This search goes through 12 crystals of 5 elements to find a formation energy of -0.2444 eV/atom, within 0.0200 eV/atom. One candidate is calculated at a time, using PBE+D3(BJ) in GPAW.

Earlier calculations give the volume per atom for each candidate, as listed below.

```
candidate      structure  volume per atom (Å³)
TaMo2SnSe3S5        P3m1                 19.67
BaSrH3NO6            P-6                 12.34
WMoTe2SeS         Pmn2_1                 21.32
Ge2Sn2TeSe3S4       P3m1                 22.66
W3MoTeSe4S3           Pm                 19.38
Bi4AsTe3SeBr          Cm                 31.20
Al3Ga3Sb3AsP2       P31m                 24.75
BiSb3Te3Se2S          Cm                 28.94
Ta2ReMoTe4S4          Pm                 20.97
TaReMo2Te4S4          Pm                 20.33
ZrSn2Te3SeS2        P3m1                 26.58
AlGaIn2Se2S2          Pm                 25.24
```

Earlier results for crystals of 5 elements show that those with a larger volume per atom mostly have a higher formation energy. This guides the choice of the next candidate. First comes WMoTe2SeS, with a formation energy of -0.4732 eV/atom. Since the value is too low, Al3Ga3Sb3AsP2 is chosen next for its larger volume per atom, 24.75 Å³. It gives -0.2271 eV/atom. That settles it: this is the crystal that was looked for.